At what share of Bi replaced by Sb does the formation energy of BaSrBi6 (P4/mmm) reach -0.4906 eV/atom, to within 0.0020 eV/atom? Calculations with PBE in SIESTA answer the question. The calculations can only be run at a fixed set of settings, however: 0, 16.7, 50, 83.3 and 100 %.

The first run, at 0 %, gives -0.5291 eV/atom. The search began at an extreme setting, and the result came out too low. That leaves settings on one side only. Trying 16.7 % next gives -0.5254 eV/atom. We are heading the right way but have not gone far enough, so 83.3 % comes next. It gives -0.4909 eV/atom. With -0.4909 eV/atom at 83.3 %, the target is met, after three runs in all.